Screening crystals of space group Fddd for a target maximum atomic spin moment

Here we search for a maximum atomic spin moment of 6.73 μB, within 0.20 μB, among 13 crystals of space group Fddd. Candidates are calculated one at a time with PBE+U in VASP.

Earlier calculations give the volume per atom of each candidate, listed in the table below.

| candidate | volume per atom (Å³) |
|---|---|
| EuIr2C2 | 14.74 |
| Mn2ZnO4 | 11.30 |
| Ti2MnAgF10 | 15.34 |
| Mg2VAg3O6 | 11.67 |
| NaMnTlO3 | 12.94 |
| K2NaMn2O4 | 16.50 |
| SrCr2P2O10 | 11.62 |
| Mn2Ag4O5 | 13.59 |
| CaCr2P2O10 | 11.19 |
| Mn2CO4 | 10.13 |
| BaCr2P2O10 | 12.11 |
| MgMn2O4 | 11.33 |
| EuHg2P4 | 23.71 |

Among crystals of space group Fddd, earlier results show the maximum atomic spin moment mostly rising with the volume per atom: a larger volume per atom usually means a larger maximum atomic spin moment. This guides the search.

For MgMn2O4, our first candidate, the calculation gives 3.84 μB.

The value is too low, so we choose K2NaMn2O4, which has a larger volume per atom of 16.50 Å³. The calculation gives 4.27 μB.

The result is below the target. We therefore pick a crystal with a larger volume per atom, EuHg2P4 (23.71 Å³), and get 6.76 μB.

This lies within the tolerance of the target, so we have found our crystal.